### Determination of the biaxial strain in the (11-20) plane yielding a specified density for NbCrCN (P3m1)

For NbCrCN (P3m1), the biaxial strain in the (11-20) plane that brings the density to 7.083 g/cm³ within 0.010 g/cm³ was sought through calculations with PBE in Quantum ESPRESSO 7.5. Only the values 0, +1, +2 and +3 % can be sampled in the calculations.

The calculation at 0 %, the first of the series, gave 7.276 g/cm³. Because stretching a crystal usually lowers its density, a value that is too high indicates on which side the next setting should lie. Accordingly, +2 % was tried, with a result of 7.082 g/cm³. This lies within the tolerance, and the search was ended after two runs. Between the runs, exactly 7.083 g/cm³ is reached by interpolation at about +1.99 %.